Pressure and the product of resistivity and mean free path of W (bcc): locating a target value

Find the pressure for which the product of resistivity and mean free path of W (bcc) equals 7.35 ×10⁻¹⁶ Ω m², within 0.04 ×10⁻¹⁶ Ω m². The calculations use PBEsol and run in the unnamed plane-wave code. The allowed settings are 0, 4, 8, 12 and 16 GPa. We cannot run a calculation at any other setting.

At 16 GPa, the first calculation gives 7.15 ×10⁻¹⁶ Ω m².

Step 2. The value from the first run is too low. That run used an end setting, so all remaining settings lie on one side of it. We take 12 GPa next. The result is 7.34 ×10⁻¹⁶ Ω m².

This value is close enough to the target of 7.35 ×10⁻¹⁶ Ω m². The search stops here.